This search runs through 14 crystals of two elements to find a transverse speed of sound of 3.41 km/s, allowing 0.10 km/s. Calculations with r2SCAN+rVV10 in VASP 6.6.1 are done for one crystal at a time. Earlier calculations give the mean nearest-neighbour distance for every candidate. The values are as follows.

| candidate | structure | mean nearest-neighbour distance (Å) |
|---|---|---|
| InAs | Pa-3 | 2.6179 |
| TaSi2 | P6_222 | 2.5647 |
| Si5C3 | P-43m | 1.9869 |
| Zr2Pd | I4/mmm | 2.8924 |
| ScN | zinc blende | 2.1108 |
| SnS2 | Fd-3m | 2.5692 |
| CeO2 | fluorite | 2.3478 |
| PbS | NiAs type | 2.9904 |
| SiGe7 | P-43m | 2.4264 |
| Fe4N | Pm-3m | 2.0516 |
| Ag3Hg | Cu3Au type | 2.9433 |
| Al2Ru | antifluorite | 2.5165 |
| HgSe | wurtzite | 2.6671 |
| Al3Ir | Pmm2 | 2.6519 |

Earlier results for crystals of two elements show that those with a larger mean nearest-neighbour distance mostly have a lower transverse speed of sound. This guides the choice.

The first candidate is ScN. Its transverse speed of sound comes out as 3.71 km/s. The value lies above the target. Next comes CeO2, which has a larger mean nearest-neighbour distance, namely 2.3478 Å, and gives 3.36 km/s. This crystal is the one sought, and the search ends.